We searched for the pressure at which the Grüneisen parameter of NaYS2 (R-3m) equals 1.2 to within 0.1. All runs used PET-OMAD-S as implemented in UPET 0.3.1. Runs can be performed at 0, 0.5, 1 and 2 GPa, and at no other setting.

A first calculation at 0 GPa yielded 2.0. The search began at an extreme setting. That run gave a value above the target. All remaining candidates therefore lie on one side. The next run, at 0.5 GPa, gives 1.7. The last two runs define a straight line that meets the target at roughly 1.33 GPa. The nearest setting we could use was 1 GPa, and it gave 1.3. This meets the tolerance. In total, the search required three runs.